Among 10 crystals of space group Cmmm that contain silicon, we look for one with a volume per atom of 11.79 Å³ within 0.10 Å³, calculating candidates one at a time with r2SCAN+rVV10 in the unnamed plane-wave code.

For all candidates, the mean atomic mass is known beforehand and listed below.

```
candidate    mean atomic mass (u)
Si3GeO8                      23.7
SnSiO4                       35.1
ZnCd2Co6Si3                  60.7
HfSiSn2O8                    47.7
SiSn2PbO8                    50.1
Zn2CdCo6Si3                  56.8
TiSi                         38.0
ZrSi3O8                      25.3
SiGeSn2O8                    38.8
SiCO4                        17.3
```

The choice uses the trend found earlier for crystals of space group Cmmm that contain silicon: a higher mean atomic mass mostly comes with a larger volume per atom.

The search begins with SnSiO4, with a volume per atom of 9.79 Å³. Being too low, the result calls for a higher mean atomic mass. SiSn2PbO8, with 50.1 u, gives 11.23 Å³. A straight line through the last two points gives a mean atomic mass of about 55.9 u. We take Zn2CdCo6Si3, whose mean atomic mass of 56.8 u is nearest among those left, and obtain 11.27 Å³. The value falls short of the target, so ZnCd2Co6Si3, with a higher mean atomic mass of 60.7 u, comes next and gives 11.75 Å³. This is the crystal sought, and the search ends.